**Locating a crystal with a set shear modulus among crystals that contain tin**

Objective: a shear modulus of 24.2 GPa ± 3.0 GPa among 12 crystals that contain tin. Method: PBEsol in VASP, one candidate per run. Table of formation energies for all candidates, taken from earlier calculations:

| candidate | structure | formation energy (eV/atom) |
|---|---|---|
| Li2MgSn | P6_3/mmc | -0.34 |
| BaHf2SnO6 | P4/mmm | -3.01 |
| ZnSnBi2O6 | R3 | -1.45 |
| Sn4TeSe2S | Pmmm | -0.39 |
| Ca12SiSn3O4 | Im-3m | -1.67 |
| Sr2HfSnO6 | C2/m | -2.94 |
| Si2Sn | P3m1 | 0.13 |
| Ge3SnTe4 | Pm-3m | -0.11 |
| LiZnPtSn | F-43m | -0.53 |
| CePdSn | half-Heusler | -0.77 |
| Si2Sn | I-4m2 | 0.14 |
| Ti2GeSnO8 | P-1 | -2.41 |

Earlier results for crystals that contain tin show that those with a higher formation energy mostly have a lower shear modulus. This guides the choice of candidates.

The search begins with CePdSn, for which the result is 34.8 GPa.

Too high. Moving to a higher formation energy, Li2MgSn (-0.34 eV/atom) is calculated and yields 23.9 GPa.

The value agrees with 24.2 GPa within tolerance, which identifies this crystal as the one being searched for.